# Finding the biaxial strain in the (10-10) plane that gives CdTe (wurtzite) the wanted volume per atom

For CdTe (wurtzite), we search for the biaxial strain in the (10-10) plane that gives a volume per atom of 34.7 Å³ within 0.1 Å³, calculating each setting with r2SCAN in VASP 6.6.1. Keep in mind that calculations are available only at -1.6, -0.8, 0, +0.8 and +1.6 %, so the answer has to be one of these settings.

We start at 0 % and obtain 35.3 Å³. So far the result is too high. Recall that stretching a crystal usually gives it more volume. Following that, we try -0.8 % next and obtain 35.0 Å³. A linear estimate from the last two points puts the target near -1.60 %. We take the closest setting, -1.6 %, and obtain 34.7 Å³. The target is met within the tolerance, and the search is complete.